A search among films that contain silicon for a given ionisation energy

Among 10 films that contain silicon, we look for an ionisation energy of 5.31 eV, within 0.10 eV, and run r2SCAN in VASP on one candidate at a time. The table below lists the mean nearest-neighbour distance of every candidate from earlier calculations.

```
candidate        crystal structure    film  mean nearest-neighbour distance (Å)
Si6GeC(010)                     Cm   7.3 Å                                 2.10
AlSiP3(001)                   Pnma   6.1 Å                                 2.26
CuSi2N3(110)                Cmc2_1   9.5 Å                                 1.73
La3SiI5(001)                   P-1   9.1 Å                                 3.00
TiSiC2(11-20)                 P3m1   8.1 Å                                 1.88
MgSiN2(010)                 Pna2_1  12.9 Å                                 1.79
Li2SiO3(110)                Cmc2_1   9.3 Å                                 1.69
V2SiS2N2(11-20)              P-6m2   7.5 Å                                 1.97
SnSiO4(010)                   Cmmm  12.9 Å                                 1.84
TiSiO4(010)                   Cmmm  15.7 Å                                 1.82
```

The choice follows a trend in earlier results for films that contain silicon: a larger mean nearest-neighbour distance usually comes with a lower ionisation energy.

The first candidate is V2SiS2N2(11-20), and its ionisation energy comes out as 5.57 eV.

Too high. The next candidate, AlSiP3(001), has a larger mean nearest-neighbour distance (2.26 Å) and yields 5.33 eV.

It is the crystal the search is after, so no further candidate is checked.